Which of 12 selenium-doped crystals has a substitution energy of 5.574 eV, within 0.200 eV? Candidates are calculated one after another with PBEsol, run in Quantum ESPRESSO.

Earlier calculations give the following values of change in volume per atom for the candidates.

| candidate | crystal structure | defect | change in volume (%) |
|---|---|---|---|
| Ta2N | CdI2 type | Se-doped, cell of 27 atoms | 4.6 |
| TaNb5As3P3 | C2 | Se-doped, cell of 36 atoms | 0.6 |
| Be5SO4 | R3m | Se-doped, cell of 40 atoms | 1.2 |
| ZrHfN2 | P4/mmm | Se-doped, cell of 32 atoms | 4.3 |
| Ga6AsP5 | P3m1 | Se-doped, cell of 36 atoms | 1.5 |
| Rb2Te | antifluorite | Se-doped, cell of 24 atoms | -2.1 |
| Zr3HfSi4S4 | I4mm | Se-doped, cell of 24 atoms | 1.1 |
| Pb2TeS | R-3m | Se-doped, cell of 28 atoms | 0.7 |
| Cu4BrCl3 | P3m1 | Se-doped, cell of 32 atoms | 0.8 |
| KBr | CsCl type | Se-doped, cell of 32 atoms | 0.1 |
| HfN | rock salt | Se-doped, cell of 32 atoms | 4.4 |
| Cs2IF | P4/mbm | Se-doped, cell of 32 atoms | -1.1 |

The choice was guided by earlier results for selenium-doped crystals: where the change in volume per atom is larger, the substitution energy is mostly higher as well. For Se-doped Cs2IF, taken first, the substitution energy is 2.365 eV. Since the last value falls short of the target, a candidate with a larger change in volume per atom is chosen. Se-doped Be5SO4 (1.2 %) gives 1.952 eV. For Se-doped Be5SO4, the result went the wrong way, contrary to expectation from the change in volume per atom. Other factors evidently play a part. The search is continued. To bring the result up, Se-doped Ta2N is calculated next, with a larger change in volume per atom of 4.6 %. It gives 5.685 eV. With this, a crystal matching the target of 5.574 eV is identified. The search ends here.